Which of 13 crystals of space group P3m1 has a minimum optical phonon frequency of 148 cm⁻¹, within 5 cm⁻¹? To answer this, we calculated the minimum optical phonon frequency of the candidates one at a time, with r2SCAN in VASP. The mean atomic mass of every candidate is already known and is listed in the table below.

| candidate | mean atomic mass (u) |
|---|---|
| GaInAsN | 68.4 |
| TaGe2B | 84.3 |
| WSi3C4 | 39.5 |
| Cd3HgSe4 | 106.7 |
| Cd3HgSe2S2 | 95.0 |
| VGe2B | 51.8 |
| Al2AsP | 40.0 |
| YScAlN3 | 33.8 |
| In4Sb2AsP | 101.1 |
| AlInAs2 | 72.9 |
| In2SbAs | 106.6 |
| GaIn2SbAs2 | 95.2 |
| TaSi2B | 62.0 |

Since earlier work on crystals of space group P3m1 found that a higher mean atomic mass usually accompanies a lower minimum optical phonon frequency, the candidates were chosen with this in mind.

1. For Cd3HgSe4, the first candidate, the minimum optical phonon frequency turned out to be 21 cm⁻¹.
2. As that fell short of the target, VGe2B followed, a crystal with a lower mean atomic mass (51.8 u), and it gave 147 cm⁻¹.

The search therefore stopped with this crystal as the one being looked for.